The question addressed here is at which strain along [0001] under uniaxial stress the mean nearest-neighbour distance of SiGe3 (P-6m2) comes to 2.4289 Å, allowing a deviation of 0.0010 Å. Calculations with PBEsol, run in GPAW, are used to answer it. Because runs are possible only at -2, -1, 0, +1 and +2 %, any setting outside this list lies beyond what the data set can address.

The search begins at 0 %, where the result is 2.4181 Å. The value so far was too low, and since stretching a crystal usually moves its atoms apart, the search moved to +2 %, which gave 2.4292 Å. The target is reached at +2 %, with 2.4292 Å. This took two runs in all. If the runs are interpolated, exactly 2.4289 Å is expected at about +1.95 %.